Which of the 10 crystals of four elements has a minimum direct gap within 0.060 eV of 2.945 eV? I calculated the candidates in turn with LDA+U, using SIESTA. The crystal structures had been relaxed with PBEsol before these calculations.

The candidates and their known mean atomic masses are as follows.

```
candidate	structure	mean atomic mass (u)
Ca2TiSnO6	Pmm2	34
ZrHf2TiO8	P-42m	52
BaTi2PbO6	I4mm	54
Li2TaAsO6	R-3	37
Sr2HfTiO6	I4/m	50
V2AuSbO7	C2	48
Li2TaSbO6	R-3	41
Ba2TiSnO6	Pmm2	54
HfSi2SnO8	I-4m2	40
BaSn2PbO6	I4mm	68
```

For crystals of four elements, previous results indicate that the mean atomic mass and the minimum direct gap tend to move in opposite directions: where the mean atomic mass is higher, the minimum direct gap is mostly smaller. This informs the order of candidates.

The first candidate is BaSn2PbO6, with a calculated minimum direct gap of 0.667 eV. The value is too low. Moving to a lower mean atomic mass, the next candidate was HfSi2SnO8, with 40 u, and it gave 2.565 eV. Draw a straight line through the last two points. It reaches the target at a mean atomic mass of roughly 34 u. Ca2TiSnO6, at 34 u, is the closest match left. It gives 3.403 eV. A linear estimate from the last two points places the target near a mean atomic mass of 37 u. The closest remaining candidate is Li2TaAsO6, at 37 u, which yielded 3.139 eV. After four runs, the search has not found a suitable crystal. The results and the guiding rule place the wanted mean atomic mass between 37 u and 40 u, yet no candidate left to try lies in that interval. The nearest value came from Li2TaAsO6, with 3.139 eV.